So for La2SeCl2F2 (R-3m), we're looking for the strain along [1-100] under uniaxial stress where the uniaxial stress comes out at -1.14 GPa, within 0.20 GPa. The runs are r2SCAN+D3(BJ), done in the unnamed plane-wave code. We can't pick any setting we like. We can run at -2.4, -1.2, +1.2 and +2.4 %, and only there.

We start at -2.4 %. That gives -2.60 GPa. Our value is too low. Because more stretching needs more tensile stress, the next step is +1.2 %. It gives 1.16 GPa.

Put a straight line through those two points. The target sits at roughly -1.0 %. We run -1.2 %, the nearest setting, and get -1.26 GPa. This one is within the tolerance. So we are finished. It took three runs.

Let's put all the runs in one table, first to last.

```
strain (%)  uniaxial stress (GPa)
-2.4                        -2.60
1.2                          1.16
-1.2                        -1.26
```